Finding the biaxial strain in the (001) plane that gives Li2O (antifluorite) a target volume per atom

We want the volume per atom of Li2O (antifluorite) to come to 8.195 Å³, give or take 0.030 Å³, and we look for the biaxial strain in the (001) plane that does this. Each run is a PBEsol calculation in VASP. Keep in mind that runs are possible only at -2, -1, 0, +1 and +2 %.

The first run, at -1 %, gives 7.892 Å³. The current value is too low, and since stretching a crystal usually gives it more volume, we choose +1 % for the next run. It yields 8.180 Å³. This matches the target of 8.195 Å³ within the tolerance, so the search stops after two runs.